Screening crystals of space group R3m for a target band gap

Which of 10 crystals of space group R3m has a band gap of 1.4 eV, within 0.1 eV? The band gap is calculated with LDA (VWN) in FLEUR MaX-R8.1, one candidate at a time. All crystal structures had been relaxed with rev-vdW-DF2 before these calculations. Listed below: the known mean atomic mass of all candidates.

```
candidate  mean atomic mass (u)
CuBiNCl                    80.5
LaAgNCl                    74.1
PtSiSnC                    88.5
AuBiNCl                   113.9
GePbSe3                   103.3
AgBiNCl                    91.6
GeSb2Se4                   90.3
BePbTeS                    94.0
SiPbSe3                    94.4
Ga2PI                      74.3
```

The choice is guided by earlier results for crystals of space group R3m: where the mean atomic mass is higher, the band gap is mostly smaller.

1. The first candidate is BePbTeS, and its band gap comes out as 0.0 eV.
2. Too low. Turning to a lower mean atomic mass, the next candidate is Ga2PI (74.3 u), which gives 0.4 eV.
3. That is too low, so a crystal with a lower mean atomic mass is next: LaAgNCl, whose mean atomic mass is 74.1 u. It gives 1.4 eV.

This is the crystal that was looked for. It meets 1.4 eV, and the search needed three runs.